A screen of crystals of two elements for a chosen shortest interatomic distance

The question was which of 9 crystals of two elements had a shortest interatomic distance of 2.398 Å, within 0.040 Å. We calculated the shortest interatomic distance one candidate at a time, with PBE+D3(BJ) in the unnamed plane-wave code.

We already had the mean atomic mass of all candidates. Here it is.

```
candidate,structure,mean atomic mass (u)
GaSe,P6_3/mmc,74.35
Sr2C,P-3m1,62.42
TiS3,P2_1/m,36.01
Ta2N,P-3m1,125.30
MoTe2,2H-MoS2 type,117.05
Bi2Te3,tetradymite,160.15
MnF2,CdI2 type,30.98
MoS2,P6_3/mmc,53.36
PbI2,CdI2 type,153.67
```

We relied on a trend seen in crystals of two elements. Where the mean atomic mass was higher, the shortest interatomic distance was mostly larger too. The next candidate was picked on that basis.

The search began with Bi2Te3, which gave 3.068 Å. Above the target. A crystal with a lower mean atomic mass was needed. We took Sr2C (62.42 u), which gave 2.712 Å. That was too high. So a crystal with a lower mean atomic mass came next: MnF2, with 30.98 u. It gave 2.147 Å. Fitting a straight line to the last two results gave a mean atomic mass of about 44.95 u. The next run was on MoS2, with 53.36 u. The value was 2.398 Å. This was the one. It met the target of 2.398 Å, and the search ended after four runs.